Tuning CdTe (rock salt) to a wanted Fermi velocity by varying the biaxial strain in the (110) plane

We want the biaxial strain in the (110) plane at which CdTe (rock salt) has a Fermi velocity of 5.855 ×10⁵ m/s, give or take 0.010 ×10⁵ m/s. The runs below use AM05 in Quantum ESPRESSO. You can't pick an arbitrary value here. Runs are possible only at -1.5, -0.75, 0, +0.75 and +1.5 %.

I started at 0 %, which gives 5.938 ×10⁵ m/s. Too high, but a single run doesn't show the trend. A second run at +0.75 % gives 5.853 ×10⁵ m/s. That meets the target within the tolerance, and the search ends here.